At which strain along [100] under uniaxial stress does the volume per atom of CoB (Pnma) come to 7.490 Å³, to within 0.004 Å³? We answer this question with PBEsol calculations in VASP 6.6.1. The admissible settings for a run are -1, 0, +1 and +2 %. No other values can be treated.

The first run, at 0 %, gives 7.518 Å³.

We know from physics that stretching a crystal usually gives it more volume. With the present value too high, the appropriate next setting is −1 %, and the calculation there gives 7.489 Å³.

This lies within the tolerance of the target, and the search ends here after two runs.

Interpolated between the runs, the setting for exactly 7.490 Å³ is about −0.97 %.